The share of N replaced by F at which the lattice parameter c of NbN (NiAs type) reaches 6.101 Å within 0.030 Å is sought. It is determined by HSE06 calculations with the unnamed code. Only 0, 5.56, 12.5 and 25 % are supported as settings for new runs.

The first run, at 0 %, gives 5.541 Å. With the end of the range already tried and found too low, the remaining settings all lay on one side. Of these, 12.5 % was chosen next. It gave 5.633 Å. The last step went the right way but not far enough, so 25 % is tried next. It gives 6.109 Å. Since the target is reached within the tolerance, the search is complete. Interpolating between the runs, a value of exactly 6.101 Å is expected at about 24.79 %.